Let us ask at what biaxial strain in the (001) plane the basal-plane product of resistivity and mean free path of Sn (I4_1/amd) equals 7.781 ×10⁻¹⁶ Ω m², allowing a tolerance of 0.003 ×10⁻¹⁶ Ω m². The answer comes from calculations with PBEsol, made in the unnamed plane-wave code. Calculations are available only at the following settings: 0, +1.5, +3 and +4.5 %.

At 0 %, the starting point, the result is 7.790 ×10⁻¹⁶ Ω m². A value that is too high at the very edge of the range leaves only one side to search. Of the settings on that side, +3 % comes next. It gives 7.577 ×10⁻¹⁶ Ω m².

With the target between the values at 0 % and +3 %, the next step is +1.5 %, lying between these two. It yields 7.783 ×10⁻¹⁶ Ω m². This lies within the tolerance of the target, so the search ends after three runs. An interpolation between the runs places the exact value of 7.781 ×10⁻¹⁶ Ω m² at about +1.51 %.